# The biaxial strain in the (0001) plane at which TiCd2SnO6 (R3) attains a given strain normal to the plane

For TiCd2SnO6 (R3), the aim is a strain normal to the plane of 1.7 %, within 0.2 %, by adjusting the biaxial strain in the (0001) plane. Each run is calculated with r2SCAN in VASP 6.6.1. Calculations are available only at -1.6, -0.8, +0.8 and +1.6 %.

The first run, at −0.8 %, gives 0.8 %.

The value so far is too low. Since a crystal that is stretched in a plane usually gets thinner across it, the next setting is −1.6 %, which gives 1.7 %. This lies within the tolerance, and the search ends after two runs.